Which of 13 crystals of four elements has a minimum direct gap of 2.1 eV, within 0.1 eV? The minimum direct gap is calculated for one candidate at a time with revTPSS in VASP 6.6.1. The crystal structures had been relaxed beforehand with a different method, PBEsol.

The mean atomic mass of every candidate is already known. The table lists it.

\begin{tabular}{lrr}
\hline
candidate & structure & mean atomic mass (u) \\
\hline
HgPbTeSe & R3m & 153.6 \\
Li2TaNbO6 & R-3 & 38.4 \\
LaScSi2O7 & C2 & 32.0 \\
Y2Sc3AlN6 & Cm & 35.3 \\
Sr2NbBiO6 & Pmm2 & 57.3 \\
YSc2In3N6 & C2/m & 50.6 \\
Ca2ZrHfO6 & P4/mmm & 44.6 \\
NaPTeSe & P3m1 & 65.1 \\
Sr2ZrSnO6 & P4mm & 48.1 \\
SrCaHf2O6 & Pmm2 & 58.1 \\
HfZnCu2S4 & I-4 & 62.4 \\
KLiBi2O6 & R32 & 56.0 \\
YSc2Al3N6 & Cm & 28.7 \\
\hline
\end{tabular}

Among crystals of four elements, a higher mean atomic mass has in earlier results mostly gone together with a smaller minimum direct gap. The search draws on this tendency.

Starting with Li2TaNbO6, we obtain 3.0 eV.

This is too high, so a crystal with a higher mean atomic mass comes next. It is Sr2NbBiO6, with a mean atomic mass of 57.3 u, and it gives 2.1 eV.

This meets the target of 2.1 eV within the tolerance. The crystal sought has been found after two runs.